I searched for the share of O replaced by S that gave ZnAg2SiO4 (Pc) a band gap of 0.722 eV within 0.060 eV, calculating each setting with PBEsol in VASP. The calculations could only be run at 0, 25, 62.5, 87.5 and 100 %.

Starting at 62.5 %, I got 0.930 eV. The value was above the target, but a single run gave no direction, so I tried 0 % as well. That gave 0.551 eV.

The last two runs, joined by a straight line, pointed to about 28 %. The closest setting I could use was 25 %, and it gave 0.722 eV. With that run inside the tolerance, the search was complete after three runs.